## Films with (110) faces that contain silicon: picking one by its work function

We search 11 films with (110) faces that contain silicon for a work function of 4.634 eV, within 0.030 eV, calculating one candidate at a time with LDA in VASP 6.6.1. We know the mean nearest-neighbour distance of every candidate from earlier calculations. The table shows them.

```
candidate      crystal structure    film  mean nearest-neighbour distance (Å)
MoSiGe(110)                 I4mm   6.8 Å                                 2.55
NiPtSi2(110)                P4mm   9.2 Å                                 2.33
TiTaSi4(110)                F222   8.2 Å                                 2.49
Co2NiSi6(110)               Immm  12.2 Å                                 2.27
MnCo2Si(110)             Heusler   5.8 Å                                 2.33
W3Si4Ge2(110)               C2/m   7.6 Å                                 2.52
LaMgSi(110)               I4_1md   4.6 Å                                 2.70
WSiGe(110)                  I4mm  11.6 Å                                 2.54
FeCoRuSi(110)              F-43m   8.0 Å                                 2.39
Si2Sn(110)              I4_1/amd   3.5 Å                                 2.42
WSi2(110)                 I4/mmm   4.5 Å                                 2.52
```

For films with (110) faces that contain silicon, earlier results tell us something useful: when the mean nearest-neighbour distance is larger, the work function is mostly smaller. So we let the mean nearest-neighbour distance steer the search.

First up is NiPtSi2(110). It comes out at 5.084 eV. That is too high, so we pick a crystal with a larger mean nearest-neighbour distance: Si2Sn(110), at 2.42 Å, which gives 4.627 eV. That is the one we want, so we stop the search after two runs.